**Finding a crystal with a target effective electron mass among crystals of space group Pc**

We search among 11 crystals of space group Pc for a crystal with an effective electron mass of 0.072 mₑ, within 0.010 mₑ. We calculate the effective electron mass for one candidate at a time with PBEsol in VASP.

The following table collects the band gap of each candidate as obtained in earlier calculations.

\begin{tabular}{lr}
\hline
candidate & band gap (eV) \\
\hline
HfGeO4 & 3.6 \\
MgCdSeS & 1.6 \\
Na2AlGaO4 & 3.3 \\
MgZnSi2N4 & 3.5 \\
BaHg2Si2Se7 & 1.1 \\
ZrSnO4 & 3.0 \\
AlGaAg2Te4 & 0.6 \\
Al3InO6 & 3.5 \\
Zn2SiGeAs4 & 0.6 \\
Pt2GeCO2 & 0.6 \\
MgZnCl4 & 4.6 \\
\hline
\end{tabular}

Earlier results for crystals of space group Pc show that those with a larger band gap mostly have a larger effective electron mass, and this guides the choice of candidates. The search begins with Al3InO6, which yields 0.340 mₑ. The value exceeds the target. We therefore choose AlGaAg2Te4, whose band gap is smaller at 0.6 eV, and obtain 0.068 mₑ. This makes it the crystal sought, and the search stops here.